**Electron affinity of films that contain gallium: search for a target value**

Among 10 films that contain gallium, one with an electron affinity of 3.87 eV, to within 0.05 eV, is sought. Each candidate is calculated in turn with PBE in CP2K. Before these calculations, all structures had been relaxed with LDA. Below is the band gap of each candidate, taken from earlier calculations.

```
candidate           crystal structure    film  band gap (eV)
LiGaO2(11-20)                    R-3m   5.8 Å          2.651
ScGaN2(11-20)                    R-3m   6.2 Å          1.151
Ga3SbAsP(11-20)                  P3m1   4.0 Å          1.530
GaSb(110)                 zinc blende  12.8 Å          0.475
RbGaF4(100)                     I-4m2   3.7 Å          4.641
Al2Ga3As2P3(11-20)                R3m   7.8 Å          1.166
GaInSbAs(11-20)                   R3m   4.3 Å          1.387
Ga2S3(100)                       Imm2  12.6 Å          1.948
Ga2AsP(11-20)                     R3m   5.8 Å          0.223
Li3AlGa2O6(100)                  C2/m  12.9 Å          2.231
```

Among films that contain gallium, a larger band gap has mostly gone with a smaller electron affinity in earlier results. The search uses this to pick the next candidate.

A first calculation for GaInSbAs(11-20) yields 3.64 eV. The result falls short of the target. ScGaN2(11-20), whose band gap is smaller at 1.151 eV, follows and gives 2.85 eV. ScGaN2(11-20) goes against the rule of thumb and moves away from the target. Other factors than the band gap play a part, and the search goes on. Since the value is below the target, Ga2AsP(11-20) is chosen for its smaller band gap of 0.223 eV. Its result is 4.97 eV. By a straight line through the two latest results, the target lies near a band gap of 0.705 eV. The nearest remaining candidate is GaSb(110), with 0.475 eV, which gives 3.90 eV. The search ends with this crystal, which meets the target of 3.87 eV after four runs.